**PdGe (rock salt): setting the density by changing the pressure**

For PdGe (rock salt), the pressure is changed until the density is 11.06 g/cm³, within 0.20 g/cm³. All runs are done with PBE in the unnamed code. Only the values -2, -1, 0, 3, 7, 15, 30, 50, 75 and 100 GPa can be sampled in the calculations.

The starting point is -1 GPa. It gives 8.31 g/cm³. The last value was too low. It is known that pressure raises the density. This points to 15 GPa as the next setting. The run gave 9.33 g/cm³. A linear estimate from the last two runs puts the target near 42.1 GPa. The closest setting is 50 GPa. It gives 10.75 g/cm³. The last change helped but fell short. At 100 GPa, further along, the result is 12.13 g/cm³. A setting between 50 GPa and 100 GPa is next, since the target lies between their results. At 75 GPa, the value is 11.50 g/cm³. The search stops here with no result within the tolerance. The neighbouring settings 50 GPa and 75 GPa bracket the target of 11.06 g/cm³. The closer one is 50 GPa, at 10.75 g/cm³. A linear estimate between them puts the target at about 60.3 GPa.

The table below lists all runs in the order in which they were made.

```
pressure (GPa),density (g/cm³)
-1,8.31
15,9.33
50,10.75
100,12.13
75,11.50
```